Among 10 crystals that contain tantalum, the one with a volume per atom of 13.900 Å³ is to be found, to within 0.200 Å³. The candidates are calculated one at a time in UPET 0.3.1 with PET-OMat-S.

For all candidates, the mean atomic mass is known in advance. It is given in the table below.

| candidate | structure | mean atomic mass (u) |
|---|---|---|
| Ta2C | Pbcn | 124.6 |
| ZrTaGe2 | R-3m | 104.4 |
| Li2TaCo3O8 | R-3m | 35.7 |
| TaAlC2 | P6_3mc | 58.0 |
| TaNi2 | I4/mmm | 99.4 |
| Ta3NbN2 | P3m1 | 110.6 |
| Ti2TaVO8 | Immm | 38.0 |
| TaVH | Cm | 77.6 |
| ScTaInC | P-6m2 | 88.2 |
| Ta2WMoC4 | Amm2 | 86.2 |

In earlier results for crystals that contain tantalum, crystals with a higher mean atomic mass mostly showed a larger volume per atom. Candidates are therefore picked with this trend in mind.

The first candidate is Ta3NbN2, for which a volume per atom of 13.626 Å³ is obtained. A higher mean atomic mass should bring the value up, so Ta2C is chosen, with 124.6 u. Its result is 13.956 Å³. The target, 13.900 Å³, is met within the tolerance, so the search ends with this crystal after two runs.